### Finding the biaxial strain in the (001) plane that gives AlGaO3 (C2/m) its wanted effective hole mass

For AlGaO3 (C2/m), we search for the biaxial strain in the (001) plane that brings the effective hole mass to 2.8 mₑ, within 0.1 mₑ. Each run uses PBEsol in VASP. Only the settings -3, -2, -1 and 0 % are available for a run, and the search stays within them.

The first run, at 0 %, gives 4.1 mₑ. The search starts at the end of the available range, but the value there is too high. As a result, every remaining candidate lies on one side, and -2 % comes next. It yields 2.8 mₑ. This meets the target of 2.8 mₑ within the tolerance, after two runs in total.